At what biaxial strain in the (0001) plane does the density of ZrHfCN (R3m) come to 10.50 g/cm³, within 0.02 g/cm³? I answered this with PBEsol calculations in the unnamed code. Because the available runs cover just -2.25, -1.5, -0.75 and 0 %, the question can only be answered to the resolution of these settings.

The search began with a run at 0 %, giving 10.18 g/cm³. It is known that stretching a crystal usually lowers its density. As the result up to this point was too low, this pointed towards −1.5 %, which gave 10.39 g/cm³. A linear estimate based on the last two runs gives about −2.29 %. The nearest available setting is −2.25 %, and there the result is 10.50 g/cm³. This lies close enough to the target of 10.50 g/cm³, and the search was therefore stopped after three runs.

For reference, every run is summarised in the following table in the order it was performed.

```
strain (%),density (g/cm³)
0,10.18
-1.5,10.39
-2.25,10.50
```